Among 10 crystals of space group P-6m2, we seek one with a band gap of 0.7 eV ± 0.1 eV, computing candidates in turn with LDA using CP2K. The underlying crystal structures were obtained by relaxation with r2SCAN.

The table gives the known mean atomic mass of every candidate.

| candidate | mean atomic mass (u) |
|---|---|
| TiCo6Mo | 62.18 |
| KZnCO3F | 26.21 |
| Mg2PCl | 28.76 |
| KMnCO3F | 24.72 |
| RbCdCO3F | 39.55 |
| Ti4TeS3 | 51.91 |
| InNi4Bi | 93.10 |
| RbZnCO3F | 32.84 |
| In2CdGeO6 | 51.07 |
| RbHgCO3F | 52.15 |

Guided by earlier results, in which crystals of space group P-6m2 with a higher mean atomic mass mostly show a smaller band gap, the search proceeds accordingly.

We start with KMnCO3F, whose band gap comes out as 1.9 eV. This is too high, so a crystal with a higher mean atomic mass follows: TiCo6Mo (62.18 u), giving 0.0 eV. A straight line through the last two results puts the target at a mean atomic mass of about 48.38 u. Of the remaining candidates, In2CdGeO6 (51.07 u) comes nearest and gives 0.0 eV. Since the value lies below the target, we turn to RbZnCO3F, whose mean atomic mass is lower at 32.84 u. It gives 0.8 eV. With this result, the crystal matching 0.7 eV is found.